Using revPBE in GPAW 26.7.0, we seek the strain along [001] under uniaxial stress for which the minimum direct gap of Bi2SeO2 (I4/mmm) comes to 1.494 eV, allowing a tolerance of 0.008 eV. All structures had previously been relaxed with PBEsol, a different method from the one used for the properties. Only the settings -4.5, -3, -1.5 and 0 % were available for the calculations, and any answer must be drawn from them.

Starting at -3 %, the calculation returns 1.479 eV.

The result lies below the target, and with only one run the direction is unknown, so a second run follows at 0 %, giving 1.550 eV.

The target lies between the results at -3 % and 0 %, so the next run is at -1.5 %, between the two. It gives 1.517 eV.

Neither -3 % nor -1.5 % meets the target within the tolerance, even though these neighbouring settings give results on either side of 1.494 eV. The smaller deviation belongs to -3 %, which gives 1.479 eV, while a straight line between the two results reaches the target near -2.4 %.